At what volume per atom does Co (Pm-3m) have a pressure of 6.5 GPa, within 2.0 GPa? Calculations with PBE in VASP 6.6.1 answer this. Runs exist for 10.974, 11.451, 12.406 and 13.36 Å³ only.

A first calculation at 12.406 Å³ returns −7.0 GPa.

At this point the value is too low. From physics, a smaller volume means a higher pressure, so 11.451 Å³ comes next, with a result of 7.1 GPa.

With that, the result lies within the tolerance, and the search stops after two runs.

An exact value of 6.5 GPa corresponds, by interpolation, to about 11.492 Å³.